The aim is the biaxial strain in the (001) plane that brings the volume per atom of W4Te5Se3 (Pm) to 25.77 Å³, within 0.02 Å³. Calculations with optB88-vdW in CP2K 2026.2 answer this. The accessible settings are limited to 0, +0.5, +1 and +1.5 %.

Starting at 0 %, the result is 25.38 Å³.

The result is too low. It is known that stretching a crystal usually gives it more volume, which points to +0.5 %. The run at +0.5 % gives 25.51 Å³.

A linear estimate from the last two runs puts the target at about +1.50 %. The nearest setting available is +1.5 %, which gives 25.78 Å³.

This lies within tolerance, so the search stops after three runs.